Search among 15 films with (11-20) faces for an electron affinity of 2.834 eV, tolerance 0.070 eV. Each candidate run separately with r2SCAN in GPAW.

Earlier calculations give the band gap of each candidate. They are listed below.

```
candidate          crystal structure             film  band gap (eV)
GaAlAs2(11-20)                   R3m            8.1 Å            1.4
InAgSe2(11-20)                  P3m1            8.6 Å            1.1
ZnSiN2(11-20)                   P3m1            9.1 Å            1.4
MgZn2Te3(11-20)                 P3m1            4.4 Å            3.0
MgCdTe2(11-20)                  P3m1            9.2 Å            2.5
MgHgTeSe(11-20)                  R3m            4.4 Å            2.5
GeSnTeSe(11-20)                  R3m            4.2 Å            1.1
Mg3HgSe2S2(11-20)               P3m1            8.3 Å            2.5
Al4SbAs2P(11-20)                P3m1            8.2 Å            1.7
CdPbTeS(11-20)                   R3m            6.3 Å            2.2
HgCdTe2(11-20)                   R3m            7.0 Å            1.4
AlGaSbAs(11-20)                  R3m            6.3 Å            0.4
KBiS2(11-20)                    R-3m           10.2 Å            1.4
Si4GeSn(11-20)                  P3m1  4.0 Å, H-capped            2.3
Zn2TeSe(11-20)                  P3m1            4.2 Å            3.2
```

We pick using a trend seen before in films with (11-20) faces. Those with a larger band gap mostly have a smaller electron affinity. The trend is not assumed beyond films with (11-20) faces.

GeSnTeSe(11-20) first. Result: 3.853 eV. Too high. Next comes Si4GeSn(11-20), whose band gap is larger at 2.3 eV. Its result is 2.917 eV. Over target, so larger band gap next. Candidate MgCdTe2(11-20), band gap 2.5 eV. Result: 3.398 eV. MgCdTe2(11-20) moved away from the target, against the rule of thumb. So band gap is not all that counts. Search continues. Over target, so larger band gap next. Candidate Zn2TeSe(11-20), band gap 3.2 eV. Result: 2.798 eV. That matches the target of 2.834 eV. This is the crystal we looked for.